This search asks which biaxial strain in the (0001) plane gives GaIn3Se3S (P3m1) a minimum direct gap of 0.723 eV, with a tolerance of 0.020 eV. The answer comes from a series of calculations with PBE+D3(BJ) in VASP 6.6.1. Only -1.6, -0.8, 0 and +0.8 % are available as settings for the runs, and any answer must be chosen from among them.

At 0 %, the starting point of the search, the result is 0.397 eV.

The value is below the target. Since one run does not show the direction, we try +0.8 % next and get 0.256 eV.

A linear estimate from the last two runs points to roughly −1.85 %. The nearest setting we can use is −1.6 %, which gives 0.712 eV.

The run at −1.6 % gives 0.712 eV, which meets the target, and the search ends here after three runs.